### Tuning the in-plane stress of Al13CdCo2 (Amm2) by biaxial strain in the (001) plane

This search seeks the biaxial strain in the (001) plane for which Al13CdCo2 (Amm2) has an in-plane stress of -1.542 GPa, with a tolerance of 0.100 GPa. Each run is a PBE calculation performed in VASP 6.6.1. Within this study, a crystal can be evaluated at -1, -0.5, +0.5 and +1 % only.

Starting at -0.5 %, one obtains -0.757 GPa. The result up to this point is too high. Given that more stretching needs more tensile stress, the setting -1 % is examined next. It gives -1.520 GPa. The result lies within the tolerance, so the search is concluded.